The question: at which strain along [010] under uniaxial stress does the minimum direct gap of Ta2O5 (Cmmm) reach 2.785 eV, within 0.009 eV? We answer it with PBE calculations in GPAW. Only -2, -1, 0, +1 and +2 % can be used as settings.

At +1 %, the first run gives 2.829 eV. This is too high. One run does not show which way to go. So a second run is made at -1 %. It gives 2.743 eV. Draw a straight line through the last two points. It hits the target near 0.0 %. The next run is at 0 % and gives 2.787 eV. This meets the target of 2.785 eV. The search took three runs.